For HgTe (rock salt), we search for the pressure that brings the Fermi velocity to 8.657 ×10⁵ m/s. A result within 0.040 ×10⁵ m/s counts as a match. The method is WC, and the program is GPAW. The runs are limited to 0, 1, 2, 3 and 4 GPa.

We start at 4 GPa. The result is 9.223 ×10⁵ m/s.
The search started at one end of the range, and the result was too high. That leaves only the settings on one side. I chose 3 GPa for the next run. The result was 9.049 ×10⁵ m/s.
A straight line through the last two runs reaches the target at about 0.7 GPa. The nearest setting we can use is 1 GPa. It gives 8.671 ×10⁵ m/s.
This result is within the tolerance. The search took three runs in total.

The table below lists all runs in the order they were made.

| pressure (GPa) | mean Fermi velocity (×10⁵ m/s) |
|---|---|
| 4 | 9.223 |
| 3 | 9.049 |
| 1 | 8.671 |